To find a crystal among 14 films with (110) faces whose ionisation energy is 4.81 eV, within 0.10 eV, we run PBE+D3(BJ) calculations in VASP 6.6.1 for one candidate at a time. The crystal structures had been relaxed beforehand with PBE. We begin from the band gap of each candidate, known from earlier calculations and shown in the table below.

| candidate | crystal structure | film | band gap (eV) |
|---|---|---|---|
| CaO(110) | rock salt | 6.8 Å | 2.24 |
| SiO2(110) | rutile | 9.0 Å | 3.51 |
| CdTe(110) | zinc blende | 4.7 Å | 1.95 |
| KAg3Se2(110) | C2/m | 12.7 Å | 1.51 |
| MgO(110) | rock salt | 10.5 Å | 2.01 |
| AlCuTe2(110) | I-42d | 8.6 Å | 0.99 |
| Ge5Sn5H4(110) | – | 11 Å, H-capped, H at the surface | 0.33 |
| Si4SeO7(110) | – | 12 Å, Se at the surface | 2.67 |
| NaAgO(110) | half-Heusler | 6.0 Å | 0.46 |
| AlN(110) | zinc blende | 6.2 Å | 2.41 |
| Al3PN2(110) | Cmc2_1 | 15.1 Å | 2.36 |
| InAgSe2(110) | I-42d | 4.4 Å | 1.81 |
| InAs(110) | zinc blende | 10.9 Å | 0.58 |
| LiBiI4(110) | Imma | 12.5 Å | 1.94 |

Since earlier results for films with (110) faces show that a larger band gap mostly goes with a higher ionisation energy, this trend serves as a guide in the search.

A first calculation for LiBiI4(110) yields an ionisation energy of 6.23 eV.

This is too high, so we turn to a crystal with a smaller band gap: AlCuTe2(110), with 0.99 eV. It gives 5.02 eV.

Joining the two most recent results by a straight line, the target should lie at a band gap of roughly 0.83 eV. We therefore try InAs(110) (0.58 eV) and obtain 4.85 eV.

For InAs(110) we obtain 4.85 eV, which meets the target. The search needed three runs.